Which of the 12 crystals of space group Im-3 has a lattice parameter a of 9.1004 Å, give or take 0.0700 Å? I checked one candidate at a time with PBE calculations in Quantum ESPRESSO. Each candidate's mean atomic mass was known in advance:

| candidate | mean atomic mass (u) |
|---|---|
| LaFe4P12 | 43 |
| LaFe4Sb12 | 107 |
| CaCu3Ru4O12 | 41 |
| SrCu3Ru4O12 | 44 |
| IrSb3 | 139 |
| LaFe4As12 | 74 |
| CoSb3 | 106 |
| WO3 | 58 |
| BaCu3Ru4O12 | 46 |
| Al12W | 39 |
| NbAl12 | 32 |
| Al12Mo | 32 |

For crystals of space group Im-3, previous results suggest that the mean atomic mass and the lattice parameter a mostly rise together. Candidates with a higher mean atomic mass should therefore have a larger lattice parameter a, and I chose on that basis.

1. I started with IrSb3, which gave 9.3920 Å.
2. Too high, so I picked CoSb3, whose mean atomic mass of 106 u is lower. Its result was 9.1121 Å.

That puts it within the tolerance, so I stopped the search with this crystal.